## Finding a crystal with a given effective electron mass among crystals of three elements

The question is which of 12 crystals of three elements reaches an effective electron mass of 0.372 mₑ, to within 0.020 mₑ. Each candidate is calculated separately with r2SCAN, using VASP.

The table below lists the minimum direct gap for each candidate. These values come from earlier calculations.

| candidate | structure | minimum direct gap (eV) |
|---|---|---|
| SnSO3 | P2_1/m | 3.296 |
| Cs2GeH6 | Fm-3m | 2.369 |
| ZnSnO3 | R32 | 1.927 |
| AlIn4Sb5 | R3m | 0.315 |
| RbCdP | P4/nmm | 1.003 |
| YIn4N5 | I4/m | 1.230 |
| Al3In5N8 | P3m1 | 0.900 |
| NaZnF3 | cubic perovskite | 6.387 |
| Tl3GeF7 | P4/mbm | 3.939 |
| YAlN2 | C2/m | 2.066 |
| AlBN2 | Cm | 3.345 |
| Al2CO | I-42d | 2.743 |

For crystals of three elements, earlier results give a useful rule: when the minimum direct gap is larger, the effective electron mass is mostly larger too. The choice below follows this rule.

1. Candidate 1 is Tl3GeF7, with a calculated effective electron mass of 0.507 mₑ.
2. The value exceeds the target, so a crystal with a smaller minimum direct gap comes next. For SnSO3, with 3.296 eV, the result is 0.730 mₑ.
3. SnSO3 gives a result further from the target, although the rule of thumb suggested otherwise. Other factors besides the minimum direct gap play a role. The search continues. To lower the result, we choose a smaller minimum direct gap. The candidate Al3In5N8 (0.900 eV) gives 0.132 mₑ.
4. From the last two results, a straight line points to a minimum direct gap near 1.862 eV. ZnSnO3 is nearest among those left, with 1.927 eV, and gives 0.218 mₑ.
5. Too low. Following the rule of thumb, we pick Al2CO, with a larger minimum direct gap of 2.743 eV. The result is 0.375 mₑ.

This result is within the tolerance, so this is the crystal being sought.